The question was at which strain along [11-20] under uniaxial stress the density of HfNbN2 (P-6m2) reaches 11.156 g/cm³, within 0.009 g/cm³. We answered it with PBE calculations in Quantum ESPRESSO 7.5. Only the settings -1, 0, +1 and +2 % were available for the runs.

The search began at 0 %. The result was 11.093 g/cm³. Because stretching a crystal usually lowers its density and the last result was too low, the next setting followed directly: -1 %. Its run gave 11.152 g/cm³. With that, the target was met and the search was closed.